## Searching crystals of space group I4_1/a for a given band gap

The band gap is to be 5.7 eV, within 0.2 eV, for one of 8 crystals of space group I4_1/a. Candidates are calculated singly with HSE06, using VASP 6.6.1.

The candidates and their volumes per atom, as found in earlier calculations, are given in the table.

```
candidate  volume per atom (Å³)
ZrHfO4                    11.02
HfSnO4                    11.17
CaWS4                     24.60
SrWO4                     14.90
BaMoO4                    16.84
CdWS4                     28.86
VInO4                     10.97
ZrGeO4                    10.40
```

In earlier results for crystals of space group I4_1/a, the volume per atom and band gap mostly move in opposite directions, a larger volume per atom going with a smaller band gap. This shapes the choice.

1. The calculation for CdWS4, taken first, gives 1.1 eV.
2. Too low, so HfSnO4 is tried next, with its smaller volume per atom of 11.17 Å³. Result: 5.0 eV.
3. The value is too low. Moving to a smaller volume per atom, VInO4 (10.97 Å³) gives 3.2 eV.
4. VInO4 does not follow the rule of thumb: its result lies further from the target. Other factors besides the volume per atom matter, and we continue. Since the value falls short of the target, we choose a smaller volume per atom: ZrGeO4 (10.40 Å³), which gives 5.8 eV.

This crystal therefore meets the requirement, which ends the search.